At which biaxial strain in the (11-20) plane does the volume per atom of Mg3Zn5SeS7 (P3m1) come to 21.22 Å³, within 0.05 Å³? This is answered with calculations using PET-OMat-S in UPET 0.3.1. At settings other than -2, -1, 0, +1 and +2 %, no runs could be done.

Starting at 0 % gives a value of 21.70 Å³. Up to this point the value was too high. It is known that stretching a crystal usually gives it more volume, so the search moved to -1 % and obtained 21.46 Å³.

The last two runs give a linear estimate of about -2.0 %. The nearest setting to this is -2 %, where the result is 21.23 Å³. The result lies close enough to 21.22 Å³ to count as a match, and the search stopped here.